Task for ReMoTe4 (P-6m2): tune the pressure until the mean nearest-neighbour distance hits 2.6838 Å, within 0.0010 Å. All runs use r2SCAN+rVV10 in VASP. We can run the calculations only at 0, 2, 4 and 6 GPa.

We start at 4 GPa and get 2.6883 Å.

The current value is too high. Because pressure usually brings the atoms closer together, the search continues with 6 GPa and gets 2.6808 Å. The target of 2.6838 Å lies between the results for 4 GPa and 6 GPa, which are neighbouring settings, but neither result falls within the tolerance. The closest is 6 GPa, with 2.6808 Å. A straight line between the two results reaches the target at about 5.2 GPa. The search ends without a match.